Calculations with PBE (CP2K) were run on one candidate after the other to find which of 15 crystals that contain germanium has a minimum direct gap of 2.02 eV, with a tolerance of 0.20 eV. For every crystal, the structure entering these calculations had first been relaxed with LDA. Below, the candidates are listed together with their mean atomic mass, which is known beforehand.

```
candidate	structure	mean atomic mass (u)
TiPtGe	half-Heusler	105
Si3GeO8	C2	24
ZnGeAs2	I-42d	72
HfSiGeSnO8	I-4m2	44
ZrHf2Ge3O9	P4/mmm	54
HfSiGe2O8	Cmm2	40
Mg2ZrGeO6	R3	31
Zn2GeSnO6	R3	42
Si2GeO6	C222	25
GeO2	rutile	35
GeSn2N4	P2_1/m	52
Li8GeO6	P6_3cm	15
SiGe	P3m1	50
Ru4Si3Ge	R3	70
LuTaGe2O6	Fm-3m	60
```

Among crystals that contain germanium, a higher mean atomic mass has mostly gone with a smaller minimum direct gap in earlier results, and the choice of candidates follows this trend.

The search opens with SiGe, whose minimum direct gap comes out at 0.54 eV. Since the value falls short, a candidate with a lower mean atomic mass comes next. That is Mg2ZrGeO6 (31 u), which gives 4.27 eV. Joining the last two results by a straight line gives an estimated mean atomic mass of about 42 u, and Zn2GeSnO6, with 42 u, is the closest candidate left. Its result is 2.10 eV. Because this result lies within the tolerance, this crystal is the one sought, identified after three runs.